The search covers 8 crystals that contain lead and looks for a minimum direct gap of 2.03 eV, allowing 0.09 eV. Candidates are calculated singly with PBEsol, using FLEUR. Structural relaxation was carried out earlier with LDA, and the relaxed structures served as input for these calculations.

The table below gives the mean atomic mass of each candidate, which is available before the search begins.

```
candidate  structure  mean atomic mass (u)
Pb4Te2SeS        R3m                 149.4
SrHf2PbO6      Fm-3m                  74.8
BaZr2PbO6     P4/mmm                  62.3
Ba2ZrPbO6     P4/mmm                  66.9
CsPbBr2Cl     P4/mmm                 107.1
BaZr2PbO6       Cmmm                  62.3
SrZr2PbO6      Fm-3m                  57.3
BaZr2PbO6       Pmm2                  62.3
```

The choice is guided by earlier results for crystals that contain lead, where the minimum direct gap is mostly smaller when the mean atomic mass is higher.

1. The first candidate is Pb4Te2SeS, whose minimum direct gap comes out as 0.34 eV.
2. The result falls short of the target, so the search moves to CsPbBr2Cl, whose mean atomic mass of 107.1 u is lower. It gives 1.25 eV.
3. The linear estimate from the last two results is a mean atomic mass of about 70.8 u. Among those left, Ba2ZrPbO6 lies closest (66.9 u) and gives 2.08 eV.

The result matches the target of 2.03 eV within the tolerance, so the search stops with this crystal.